Here we ask which of 12 crystals of space group I4mm comes within 0.10 eV/atom of a formation energy of -1.48 eV/atom. Calculations with PBEsol in SIESTA are run for one candidate after another. For each candidate, the mean nearest-neighbour distance is already known from earlier calculations. The values are collected in the following table.

<table>
<tr><th>candidate</th><th>mean nearest-neighbour distance (Å)</th></tr>
<tr><td>La4Sn3PbO4</td><td>2.624</td></tr>
<tr><td>CaCuPbO4</td><td>2.033</td></tr>
<tr><td>SrAgGe3</td><td>2.762</td></tr>
<tr><td>In4Bi3Sb</td><td>3.087</td></tr>
<tr><td>WSiGe</td><td>2.638</td></tr>
<tr><td>TiWO5</td><td>1.848</td></tr>
<tr><td>HfWO5</td><td>1.863</td></tr>
<tr><td>W3MoSi7Ge</td><td>2.597</td></tr>
<tr><td>SrCdSi3</td><td>2.680</td></tr>
<tr><td>ZrWO5</td><td>1.872</td></tr>
<tr><td>SrAuGe3</td><td>2.742</td></tr>
<tr><td>Cu2Au2BiSb</td><td>2.707</td></tr>
</table>

Among crystals of space group I4mm, a larger mean nearest-neighbour distance usually goes with a higher formation energy, according to earlier results. This helps us decide which candidate to try next.

The first candidate is ZrWO5, and its formation energy comes out at -2.61 eV/atom. Too low. The next candidate should have a larger mean nearest-neighbour distance, so we pick CaCuPbO4, with 2.033 Å, and get -1.51 eV/atom. With that, this crystal meets the target of -1.48 eV/atom, and no further candidates need checking.